The task is to pick, from 9 crystals of space group P-43m, a crystal whose Debye temperature is 278 K, give or take 9 K. Each candidate is calculated in turn with PET-MAD-S 1.6, using UPET. Before we start, it helps to look at the known mean atomic mass of each candidate, listed below.

```json
[
  {"candidate": "Li4Zn4SbP3", "mean atomic mass (u)": 42.00},
  {"candidate": "Al4SbAs3", "mean atomic mass (u)": 56.81},
  {"candidate": "In4SbAs3", "mean atomic mass (u)": 100.73},
  {"candidate": "GaIn3N4", "mean atomic mass (u)": 58.78},
  {"candidate": "Ga4SbAs3", "mean atomic mass (u)": 78.18},
  {"candidate": "In4As3P", "mean atomic mass (u)": 89.38},
  {"candidate": "In4AsN3", "mean atomic mass (u)": 72.03},
  {"candidate": "B4SbAs3", "mean atomic mass (u)": 48.72},
  {"candidate": "Rb4SnS4", "mean atomic mass (u)": 65.42}
]
```

Earlier calculations on crystals of space group P-43m show a trend that guides our choice: crystals of this kind with a higher mean atomic mass mostly have a lower Debye temperature.

1. First we take GaIn3N4, for which the Debye temperature is 424 K.
2. To bring the value down, a crystal with a higher mean atomic mass is needed. Ga4SbAs3, with a mean atomic mass of 78.18 u, gives 304 K.
3. From a straight line through the two most recent results, we aim for a mean atomic mass of about 82.38 u. The nearest candidate left is In4As3P, at 89.38 u, and the calculation gives 239 K.

The search has now run its course without finding the crystal it was looking for. Based on the results and the rule we followed, the mean atomic mass of that crystal should lie between 78.18 u and 89.38 u. The remaining candidates all lie outside this range. For reference, the closest result was that of Ga4SbAs3, at 304 K.